Biaxial strain in the (001) plane as a control on the strain normal to the plane of SrZrO3 (I4/mcm)

This exercise finds the biaxial strain in the (001) plane giving SrZrO3 (I4/mcm) a strain normal to the plane of -1.1 %, within 0.1 %. All runs are PBEsol calculations in VASP. The calculations can be set up for the following settings and no others: -2.4, -1.2, +1.2 and +2.4 %.

At +1.2 %, the first calculation yields -0.6 %. The value so far is too high. Since a crystal that is stretched in a plane usually gets thinner across it, the next run uses +2.4 %. It gives -1.1 %. This falls within the tolerance. The search is complete after two runs.